# Which of the crystals of space group Fmmm that contain cobalt has the wanted density

To find which of 9 crystals of space group Fmmm that contain cobalt comes within 0.05 g/cm³ of a density of 8.59 g/cm³, I ran PBEsol in VASP for one candidate at a time. For every candidate, the mean atomic mass is known in advance:

```
candidate,mean atomic mass (u)
MnCo2,58
CoPdB,59
Fe5Co2,57
Ti2Nb2CoRu3,80
AlCoCu,50
Hf3Co4Ni2Si6,70
Fe3Co2,57
CoPtB,88
CoNiB,43
```

Earlier results for crystals of space group Fmmm that contain cobalt show that those with a higher mean atomic mass mostly have a higher density. I used this to choose the candidates.

1. For CoPdB, the first candidate, the result is 9.67 g/cm³.
2. Too high. I moved to a lower mean atomic mass with AlCoCu (50 u), which gives 6.68 g/cm³.
3. Below the target. MnCo2 has a higher mean atomic mass, 58 u, and gives 8.94 g/cm³.
4. That is too high, so the next candidate has a lower mean atomic mass: Fe5Co2, at 57 u. It gives 8.61 g/cm³.

So this crystal is the one that was wanted, and no further candidates need to be checked.